The task is to find which of 11 crystals that contain selenium has a volume per atom of 11.371 Å³, within 0.200 Å³. The volume per atom is calculated for one candidate at a time with r2SCAN+D3(BJ) in the unnamed plane-wave code.

The table below gives the known mean atomic mass for every candidate.

```
candidate,mean atomic mass (u)
Nb2SeS3 (P3m1),60.16
NbW2MoSe8 (Pmm2),99.03
TaMo3Se8 (Cm),91.71
PtTeSe (P-3m1),133.88
H4SeC7 (Pbca),13.92
SeC2S2N2 (Pnma),27.88
ZnHgSeS (P3m1),94.25
ZnHgSeS (R3m),94.25
NbPtSe3S (P3m1),92.83
ZrTiSe5S (Pm),70.75
ZrSeS (P1),67.42
```

Earlier results for crystals that contain selenium show that those with a higher mean atomic mass mostly have a larger volume per atom. The search uses this to choose the next candidate.

Calculation of ZrSeS comes first and gives 24.234 Å³. With the value too high, H4SeC7 follows, with a lower mean atomic mass of 13.92 u. It yields 11.304 Å³. The value meets the target 11.371 Å³ within the tolerance, so this crystal is the result of the search.